This section follows a search through 14 crystals of space group R3 for a transverse speed of sound of 3.927 km/s, with a tolerance of 0.090 km/s, where each candidate was calculated in turn with MACE-MPA-0+D3(BJ) in MACE.

The candidates are listed below together with their mean atomic mass, known in advance.

| candidate | mean atomic mass (u) |
|---|---|
| Mg2TiGeO6 | 26.51 |
| RbLiNb2O6 | 37.42 |
| ScGa3O6 | 35.01 |
| ScIn3O6 | 48.54 |
| Sc4Al2GaInO12 | 30.52 |
| GdAl2GaO6 | 37.69 |
| LaAl2GaO6 | 35.86 |
| ZnCdSn2O6 | 51.12 |
| LuAl3O6 | 35.19 |
| CsLiNb2O6 | 42.17 |
| Y3GaO6 | 43.24 |
| ScAlGa2O6 | 30.74 |
| Al2GaInO6 | 33.45 |
| ScAl3O6 | 22.19 |

The choice of candidates was guided by a trend seen earlier for crystals of space group R3: where the mean atomic mass is higher, the transverse speed of sound is mostly lower.

1. Starting with GdAl2GaO6, the calculation yields 3.695 km/s.
2. As the result falls short of the target, LaAl2GaO6, with a lower mean atomic mass of 35.86 u, is calculated next and gives 3.902 km/s.

That matches 3.927 km/s within the tolerance, so this crystal is the one being looked for.